The aim is to find the biaxial strain in the (001) plane at which the minimum direct gap of AgNbO3 (P4/mbm) reaches 0.929 eV, within 0.009 eV. Calculations with PBEsol in Quantum ESPRESSO 7.5 answer this. Only the settings -2, -1, 0, +1 and +2 % were available for the runs.

We begin at 0 %. The result is 0.830 eV. This is too low. One run does not show which direction to go, so a second run is made at -2 %. It gives 0.748 eV.

A linear estimate from the last two points puts the target near +2.4 %. We run at +2 %, the closest setting available. The result is 0.929 eV. The result is within the tolerance. No further runs are needed.